# Finding the biaxial strain in the (100) plane at which ZnCd2Te2Se (Imm2) reaches a given density

The task is to find the biaxial strain in the (100) plane that brings the density of ZnCd2Te2Se (Imm2) to 5.66 g/cm³, within 0.01 g/cm³. Each run is a calculation with Stillinger-Weber in LAMMPS 22 Jul 2025. Runs are possible at 0, +1, +2 and +3 %, and at no other setting.

The first run, at 0 %, gives 5.77 g/cm³. The current value is too high. We recall that stretching a crystal usually lowers its density. This points to +1 % as the next setting, and the calculation gives 5.71 g/cm³. A linear estimate from the last two results points to about +1.8 %. We take the closest setting, +2 %, and obtain 5.66 g/cm³. This lies within the tolerance of the target, so the search ends.